## Selecting from crystals that contain zirconium a crystal of given shear modulus

Which of 12 crystals that contain zirconium has a shear modulus of 39 GPa, within 5 GPa? Calculations with PET-MAD-S 1.6 in UPET answer this, one candidate at a time. For each of the candidates, the formation energy has been determined in previous calculations. The values are as follows.

\begin{tabular}{lr}
\hline
candidate & formation energy (eV/atom) \\
\hline
ZrTiC2 (I4\_1/amd) & -0.9749 \\
Zr3Hf2SiCN3 (Imm2) & -1.3755 \\
Zr4Ti2NbMoSi8 (Cm) & -0.7791 \\
ZrPd3Si3Ge (Pm) & -0.4214 \\
ZrHfTiRuN4 (Pm) & -1.3876 \\
ZrHf5N6 (P-62m) & -1.9225 \\
ZrSnS4 (Imma) & -1.1415 \\
ZrHf5C2N4 (C2/m) & -1.7093 \\
Zr2GaSb3 (P-4m2) & -0.6570 \\
Zr3Hf5Si8 (Pm) & -0.9082 \\
ZrHfPdSi (Pm) & -0.7123 \\
Zr2Nb2C3N (R-3m) & -1.0017 \\
\hline
\end{tabular}

Earlier results for crystals that contain zirconium show that those with a higher formation energy mostly have a lower shear modulus. This guides the choice among the candidates. For the first candidate, Zr4Ti2NbMoSi8, the shear modulus is found to be 97 GPa. This is too high, so a crystal with a higher formation energy comes next: ZrPd3Si3Ge, whose formation energy is −0.4214 eV/atom. It gives 39 GPa. With this value inside the tolerance, the crystal in question has been found.